A crystal with a chosen minimum direct gap among crystals of three elements

Using LDA in SIESTA 5.4.2, we calculate the minimum direct gap of 11 crystals of three elements one after another until one reaches 3.466 eV within 0.100 eV. All crystal structures are relaxed beforehand with PBEsol.

The table below lists the mean atomic mass of each candidate, which is known beforehand.

| candidate | structure | mean atomic mass (u) |
|---|---|---|
| ZnPbSe2 | P3m1 | 107.6 |
| AlGa3O6 | R3 | 33.2 |
| Si2GeO6 | C222 | 25.0 |
| CaCO3 | Pnma | 20.0 |
| HfGeO3 | P4mm | 59.8 |
| Hf3SnO8 | Amm2 | 65.2 |
| Cd2SnO4 | Pbam | 58.2 |
| SiP2O7 | P6_3/m | 20.2 |
| SiGeO4 | C222_1 | 27.5 |
| NaLiS2 | C2/m | 23.5 |
| YTaO4 | P2/c | 55.6 |

In earlier results for crystals of three elements, the minimum direct gap is mostly smaller where the mean atomic mass is higher. This guides which candidate we examine next. We start with HfGeO3, whose minimum direct gap comes out at 2.375 eV. This is too low, so we turn to a crystal with a lower mean atomic mass: AlGa3O6, with 33.2 u, gives 3.439 eV. With this result, the search finds the crystal that matches the target of 3.466 eV.